The question here was which of the 13 crystals of two elements reaches a Fermi velocity of 10.7 ×10⁵ m/s to within 0.3 ×10⁵ m/s. I used PBE in SIESTA 5.4.2 and calculated the candidates one after the other. The following table shows the mean nearest-neighbour distance of the candidates, as known from earlier calculations.

| candidate | structure | mean nearest-neighbour distance (Å) |
|---|---|---|
| WB2 | P6/mmm | 1.9758 |
| NbZn3 | Cu3Au type | 2.7717 |
| In3Ag | P4/mmm | 3.1253 |
| AlAg3 | Cu3Au type | 2.9005 |
| PtRu2 | CdI2 type | 2.6385 |
| V2N | CdI2 type | 2.0039 |
| CrN | WC type | 2.0210 |
| Fe2Pt | CdI2 type | 2.5393 |
| Cu3Pt | Fm-3m | 2.5657 |
| HfSe2 | fluorite | 2.8507 |
| ZnTe | NiAs type | 2.9188 |
| NbAg | R-3m | 2.8550 |
| MgPb | Pmma | 3.2430 |

Earlier results for crystals of two elements show that those with a larger mean nearest-neighbour distance mostly have a higher Fermi velocity. I used this to guide my choice. I started with V2N, which gave 3.9 ×10⁵ m/s. Because the result was too low, I looked for a larger mean nearest-neighbour distance and chose ZnTe at 2.9188 Å. I got 4.6 ×10⁵ m/s. The value was too low. I therefore picked MgPb, with a larger mean nearest-neighbour distance of 3.2430 Å, and got 10.9 ×10⁵ m/s. That meets the target of 10.7 ×10⁵ m/s within the tolerance, so this is the crystal I wanted, found after three runs.